The search covers 12 crystals of two elements and looks for a density of 2.5 g/cm³, allowing 0.5 g/cm³. Candidates are calculated singly with PBEsol, using VASP.

For all candidates the mean atomic mass is known in advance, as the following table shows.

| candidate | structure | mean atomic mass (u) |
|---|---|---|
| CePt | R-3m | 168 |
| V2W | cubic Laves | 95 |
| CoAg | NiAs type | 83 |
| K3Bi2 | C2/c | 107 |
| MgS2 | Pa-3 | 29 |
| Ag6Mo | Fm-3m | 106 |
| MgCd5 | P-62m | 98 |
| TiTa | Pmm2 | 114 |
| LaAl6 | P4/nbm | 43 |
| Hg3Se2 | P-42_1m | 152 |
| CuIr2 | I4/mcm | 149 |
| CdO | CsCl type | 64 |

For crystals of two elements, a higher mean atomic mass has mostly been found together with a higher density in earlier results. The search uses this to decide which candidate to calculate next.

The search starts with TiTa, and the calculation gives 11.1 g/cm³. This is too high, so the next candidate should have a lower mean atomic mass. The choice is MgS2, whose mean atomic mass is 29 u, and it gives 2.6 g/cm³. With this value the crystal meets the requirement, and no further candidates need to be calculated.